Target mean nearest-neighbour distance for MgGeN2 (Pna2_1): search over biaxial strain in the (001) plane

Using UPET 0.3.1 with PET-OMat-S+D3(BJ), we vary the biaxial strain in the (001) plane for MgGeN2 (Pna2_1) until its mean nearest-neighbour distance comes to 1.908 Å, within 0.001 Å. Calculations can be done at -3, -2, -1 and 0 % only, which sets the resolution of the answer.

Starting from 0 %, the calculation returns 1.916 Å. Setting -2 % is tried next and gives 1.898 Å. The choice follows from the last result being too high, since stretching a crystal usually moves its atoms apart.

The straight line through the last two results meets the target at roughly -0.9 %. Running at the nearest setting, -1 %, gives 1.907 Å. The result is close enough to 1.908 Å, and no further runs are needed.